Finding the biaxial strain in the (100) plane that gives Sr2RuSnO6 (I4/m) the wanted volume per atom

At which biaxial strain in the (100) plane does the volume per atom of Sr2RuSnO6 (I4/m) reach 13.302 Å³, within 0.010 Å³? I ran PBE calculations in VASP 6.6.1 to find out. For this check, the available settings are -1, -0.5, 0, +0.5 and +1 %, so the answer has to come from one of those.

Starting point 0 %, result 13.200 Å³. Stretching a crystal usually gives it more volume. Given that the value is too low, +0.5 % is the sensible next setting, and it gives 13.271 Å³. Good direction, too small a step. At +1 % the result is 13.344 Å³. This search ends without a match. The target, 13.302 Å³, falls between the results for the neighbouring settings +0.5 % and +1 %, and neither is close enough. +0.5 % comes nearest, with 13.271 Å³. A linear estimate puts the target at roughly +0.71 %.